At which strain along [100] under uniaxial stress does the transverse strain of B3AsP2 (I-4m2) reach -0.11 %, within 0.01 %? Calculations with r2SCAN+D3(BJ) in GPAW 26.7.0 can answer this. Runs were possible at a fixed set of settings only. These were -1, -0.5, +0.5 and +1 %.

The search begins at +0.5 %, with a result of -0.06 %.

It is known that a crystal that is stretched in one direction usually shrinks across it. With the value too high, the search turns to +1 %. The result there is -0.11 %. The value is within the tolerance. No further runs are needed.